Calculations with SevenNet-0 in SevenNet 0.13.0 determine at which strain along [001] under uniaxial stress the uniaxial stress of MnCo2Pb (Heusler) reaches -0.405 GPa, to within 0.080 GPa. No setting other than -1.5, -0.75, +0.75 and +1.5 % can be run.

The first run, at +1.5 %, gives 0.734 GPa.
The value so far is too high. Since more stretching needs more tensile stress, the next run uses -0.75 %, which gives -0.415 GPa.
This matches the target within the tolerance. The search ends here, after two runs.
Between the runs, interpolation gives about -0.730 % for a value of exactly -0.405 GPa.